Which strain along [010] under uniaxial stress gives ZrHfTi2O8 (Pm) the wanted mean nearest-neighbour distance

Here is how I found the strain along [010] under uniaxial stress at which ZrHfTi2O8 (Pm) has a mean nearest-neighbour distance of 1.954 Å, to within 0.001 Å. All runs were done with MACE-MPA-0 in MACE. Bear in mind that the calculations can be set up at -1.5, 0, +1.5 and +3 % and at no other settings.

At 0 %, the first calculation came out at 1.961 Å.
The value was too high. A single run says nothing about the direction, so the second run went to +3 %, where the result was 1.948 Å.
From a linear estimate based on the last two runs, the target should lie near +1.6 %, so I went to the nearest available setting, +1.5 %, and got 1.954 Å.
Since this lies within the tolerance, the search was complete after three runs.